Question: which of 15 crystals of space group P-6m2 reaches a density of 3.7 g/cm³, within 0.5 g/cm³? I answer it one calculation at a time, with PBEsol in VASP.

The mean atomic mass is known in advance for all candidates:

| candidate | mean atomic mass (u) |
|---|---|
| LaIr3SiGe | 136 |
| LaGaCd | 107 |
| Al7Co | 31 |
| Mg2PCl | 29 |
| MgIn2GeO6 | 42 |
| GaIr2Pb | 165 |
| HfTaNi6 | 89 |
| NbV4MoC6 | 39 |
| Cr3Te2Se | 82 |
| Ta4WN5 | 98 |
| ZrGeN2 | 48 |
| TiMo3N4 | 49 |
| Cs2YAsSe | 102 |
| NiAgRu6 | 97 |
| LaScIn2O6 | 51 |

Earlier results for crystals of space group P-6m2 show that those with a higher mean atomic mass mostly have a higher density. I use this to choose candidates.

Cr3Te2Se comes first. It gives 6.5 g/cm³.

Too high. Moving to a lower mean atomic mass, the next choice is LaScIn2O6 (51 u), which yields 5.8 g/cm³.

The result is above the target, so the next pick has a lower mean atomic mass. That is Al7Co, with 31 u, and it gives 3.4 g/cm³.

So this is the one, and I stop here.